At which biaxial strain in the plane normal to [001] does the volume per atom of TlSe (I4/mcm) reach 27.5 Å³, within 0.1 Å³? This is answered here by calculations with PBEsol in the unnamed plane-wave code. For reference, the available settings are -2.49, -1.77, 0 and +0.69 %, and no others.

The search starts at −2.49 %, with a result of 26.5 Å³. A value that is too low calls for a change of setting, and stretching a crystal usually gives it more volume. The next choice is −1.77 %, with a result of 26.8 Å³. A linear estimate based on the two most recent runs points to about −0.09 %. Running at the nearest setting, 0 %, gives 27.5 Å³. The result meets the target within the tolerance, which ends the search after three runs.